### Pressure as a control on the lattice parameter c of HfTi2NbO8 (Pmmm)

At which pressure does the lattice parameter c of HfTi2NbO8 (Pmmm) come to 6.537 Å, within 0.008 Å? We answer this with PBEsol calculations in GPAW. Runs are available at 0, 4, 8 and 16 GPa and at no other setting.

At 0 GPa, the first calculation yields 6.686 Å.

It is known that pressure usually shortens the lattice parameters. As the present result is too high, the search continues with 8 GPa and finds 6.603 Å.

The last two runs define a straight line that hits the target at about 14.4 GPa. We calculate at the nearest available setting, 16 GPa, which gives 6.533 Å.

The result lies within the tolerance, which ends the search after three runs.

We collect all runs in the following table, in the order in which they are made.

| pressure (GPa) | c (Å) |
|---|---|
| 0 | 6.686 |
| 8 | 6.603 |
| 16 | 6.533 |